## Finding a target formation energy among crystals that contain tantalum

Using r2SCAN in VASP 6.6.1, I calculate the formation energy of 12 crystals that contain tantalum one by one until one comes to −0.751 eV/atom, within 0.100 eV/atom.

Before starting, I list the mean nearest-neighbour distance of the candidates, which earlier calculations have already provided.

| candidate | mean nearest-neighbour distance (Å) |
|---|---|
| Ta2W2Mo (Cm) | 2.7553 |
| TaRu (P4/mmm) | 2.7444 |
| ScTaN2O (Cmmm) | 1.9508 |
| Ta6NbSbN8O8 (P1) | 1.9407 |
| TaCu5 (P6_322) | 2.5637 |
| Rb2TaNbO6 (Pmm2) | 2.0953 |
| Ta2CN (P4/mmm) | 2.2172 |
| LaTiTaNbO8 (P2) | 1.9618 |
| TaFePb2O6 (P4/mmm) | 2.1208 |
| Ti3Ta2VN6 (Amm2) | 2.1241 |
| Ta3Nb3B4C2 (P-3m1) | 2.2728 |
| MgTa2O6 (Cmmm) | 1.9506 |

For crystals that contain tantalum, a larger mean nearest-neighbour distance has mostly gone with a higher formation energy in earlier results, and this guides my choice.

Starting with MgTa2O6, I find −3.116 eV/atom. Too low. The next candidate should have a larger mean nearest-neighbour distance, so I pick TaCu5 (2.5637 Å), which gives 0.184 eV/atom. The result is above the target. I therefore choose Ta3Nb3B4C2, with a smaller mean nearest-neighbour distance of 2.2728 Å, and get −0.686 eV/atom. It matches the target of −0.751 eV/atom within the tolerance, so this is the crystal I was looking for.